For NaCl (rock salt), we look for the thickness of a film with (001) faces that gives a minimum direct gap of 5.28 eV, accepting a deviation of 0.01 eV. The runs are done with SIESTA 5.4.2 at the PBEsol level. The runs can only be carried out at the following settings: 5.6, 8.4, 11.2 and 14 Å.

We start at 14 Å and obtain 5.20 eV. Because the opening run was made at an extreme setting and already gave a value that is too low, the search can only move in one direction. We continue with 11.2 Å, which yields 5.24 eV. Since the last step moved toward the target but fell short, we continue in the same direction to 5.6 Å, which yields 5.42 eV. The target lies between the results at 5.6 Å and 11.2 Å, so we try 8.4 Å, which lies between them. It gives 5.28 eV. That is close enough to the target, and no further run is needed.